Among 11 crystals with the zinc-blende structure, we look for one with a band gap of 0.949 eV, within 0.060 eV, calculating each candidate separately with LDA in FLEUR. The structures used here come from an earlier relaxation with PBE.

The known values of the mean atomic mass for all candidates are as follows.

```
candidate  mean atomic mass (u)
BP                         20.9
AlAs                       51.0
ZnSe                       72.2
TiAs                       61.4
AlP                        29.0
AgCl                       71.7
RuSi                       64.6
ZnO                        40.7
GePb                      139.9
NbC                        52.5
SiSn                       73.4
```

The choice here is guided by earlier results for crystals with the zinc-blende structure: a higher mean atomic mass mostly comes with a smaller band gap.

The search begins with SiSn. Its band gap is 0.203 eV.

The value falls short of the target, so the next choice is AlP, whose mean atomic mass is lower at 29.0 u. Its result is 1.491 eV.

A linear estimate based on the last two results points to a mean atomic mass of about 47.7 u, and AlAs, the nearest remaining candidate at 51.0 u, yields 1.407 eV.

Too high. A higher mean atomic mass should help, so ZnSe (72.2 u) comes next and yields 0.890 eV.

This crystal meets the target within the tolerance, which ends the search after four runs.